Finding the biaxial strain in the (100) plane that gives MgZnH4O4 (P2/m) the wanted in-plane stress

Using MACE-MPA-0+D3(BJ) in MACE, I searched for the biaxial strain in the (100) plane at which the in-plane stress of MgZnH4O4 (P2/m) equals -4.90 GPa, within a tolerance of 0.50 GPa. As it stands, we can compute results at -2.4, -1.2, +1.2 and +2.4 % and at no other settings.

A first run at +1.2 % gave a value of 2.25 GPa. With the result too high, I relied on the fact that more stretching needs more tensile stress. That points towards -1.2 %, which gave -2.47 GPa. A linear estimate from the last two runs places the target at about -2.4 %. I ran the nearest available setting, -2.4 %, and obtained -5.24 GPa. With this result the target is met within the tolerance, after three runs.